**How the pressure sets the Fermi velocity of SnGeSiC (Pmm2)**

We want to find the pressure at which the Fermi velocity of SnGeSiC (Pmm2) reaches 9.01 ×10⁵ m/s, within 0.01 ×10⁵ m/s. To answer this, we run LAK calculations in VASP. The crystal structures were not relaxed with the same method. That step had already been done with PBEsol. For this question, results are available only for 0, 1.5, 3 and 4.5 GPa.

We start with 0 GPa and obtain 8.90 ×10⁵ m/s. Since the first run sat at an extreme setting and gave too low a value, only one direction is left to search. The next run used 1.5 GPa. It gave 9.01 ×10⁵ m/s. With this, the target of 9.01 ×10⁵ m/s is met within the tolerance, and we stop.